### Locating the target ionisation energy in a screen of single layers

Goal: find which of 14 single layers has an ionisation energy of 7.679 eV, within 0.100 eV. Candidates are calculated one at a time with WC in Quantum ESPRESSO. All calculations use structures relaxed with PBEsol. Earlier calculations give the following band gap for the candidates:

| candidate | band gap (eV) |
|---|---|
| BiSbI6 | 2.3 |
| GeSn2S3 | 1.3 |
| PbTe | 0.7 |
| ZrHf2S6 | 1.1 |
| Pt3Se4S2 | 1.5 |
| MnBiSbTe4 | 0.4 |
| HfSeS | 0.7 |
| BiCl3 | 3.4 |
| Ge2SeS | 1.0 |
| MnBiSbSe4 | 0.3 |
| SnS | 1.3 |
| PbBi2Te4 | 1.0 |
| CdGeCl6 | 2.7 |
| SnPbSeS | 1.0 |

The choice is guided by earlier results for single layers: there, a larger band gap mostly means a higher ionisation energy. The first candidate is BiSbI6, with an ionisation energy of 6.182 eV. Below target. The next candidate, BiCl3, has a larger band gap of 3.4 eV and gives 7.692 eV. With the target, 7.679 eV, met, this is the crystal sought. The search ends after two runs.